**Search for the strain along [010] under uniaxial stress at which CoB (Pnma) reaches a set volume per atom**

Using UPET 0.3.1 with PET-OMat-S, I determine at which strain along [010] under uniaxial stress the volume per atom of CoB (Pnma) is 7.734 Å³, to within 0.008 Å³. The protocol allows runs at -2.4, -1.2, 0, +1.2 and +2.4 % and at no other settings.

At 0 %, the first calculation yields 7.769 Å³. The last run left the value too high. Given that stretching a crystal usually gives it more volume, the next setting should be -1.2 %. With it I get 7.730 Å³. This is within the tolerance, so I stop here.